### Which of the crystals that contain oxygen has the wanted minimum direct gap

This section searches 13 crystals that contain oxygen for one with a minimum direct gap of 2.13 eV. A deviation of 0.20 eV is allowed. Each candidate is calculated separately with LDA in CP2K.

Earlier calculations give the mean nearest-neighbour distance for every candidate. We collect them in the following table.

```
candidate	structure	mean nearest-neighbour distance (Å)
AlInO3	P6_3/mmc	1.924
Sc3GaO6	R3	1.992
ZrTiPb2O6	Pmm2	2.014
RbLaO2	R-3m	2.562
Al3GaO6	Cm	1.804
Zn7GeO8	Cm	1.968
ZrTiGe2O6	P4/mmm	2.078
ZrTiPb2O6	I4mm	2.028
TiHgO3	Imma	1.995
CO2	P3_221	1.385
Ge3SnO8	C2/m	1.883
Sc2AlGaO6	R3	1.922
NaBiO3	R-3c	2.136
```

The choice of candidate follows earlier results. For crystals that contain oxygen, the minimum direct gap mostly falls as the mean nearest-neighbour distance rises.

I started with CO2. The calculation gives 6.39 eV. The value lies above the target. A crystal with a larger mean nearest-neighbour distance is therefore next. This is ZrTiPb2O6 (Pmm2), at 2.014 Å. The result is 2.19 eV. This crystal meets the target. No further candidates need to be checked.